# Search for a target effective electron mass among crystals that contain nitrogen

This section searches 8 crystals that contain nitrogen for a crystal with an effective electron mass of 0.405 mₑ, allowing a deviation of 0.009 mₑ. Calculations with PBE+D3 in CP2K are carried out for one candidate after another. Before these calculations, the structures had been relaxed with PBEsol. The following table summarizes the minimum direct gap of the candidates, as obtained in earlier calculations.

| candidate | structure | minimum direct gap (eV) |
|---|---|---|
| GaN | wurtzite | 1.917 |
| AlIn4N5 | C2/m | 0.843 |
| Si3Ge3N8 | P-6 | 3.451 |
| Cd4Si2GeSnN8 | P1 | 1.256 |
| AlGaB2N4 | Cm | 3.982 |
| Al2GaInN4 | P4/mmm | 2.319 |
| Al3GaIn2N6 | Cm | 1.719 |
| MgZnSi2N4 | P2_1 | 4.137 |

Earlier results for crystals that contain nitrogen indicate that the minimum direct gap and the effective electron mass mostly rise together. Candidates with a larger minimum direct gap are therefore expected to have a larger effective electron mass.

Starting with GaN, the search obtains an effective electron mass of 0.171 mₑ.

Because the last result is too low, the search moves to a crystal with a larger minimum direct gap, namely AlGaB2N4 (3.982 eV). The result is 0.699 mₑ.

Since the result is above the target, a crystal with a smaller minimum direct gap is chosen next. This is Al2GaInN4, whose minimum direct gap is 2.319 eV, and its result is 0.266 mₑ.

Since the result is below the target, a crystal with a larger minimum direct gap is chosen next. This is Si3Ge3N8, whose minimum direct gap is 3.451 eV, and its result is 0.407 mₑ.

This crystal meets the target of 0.405 mₑ within the tolerance, and the search ends after four runs.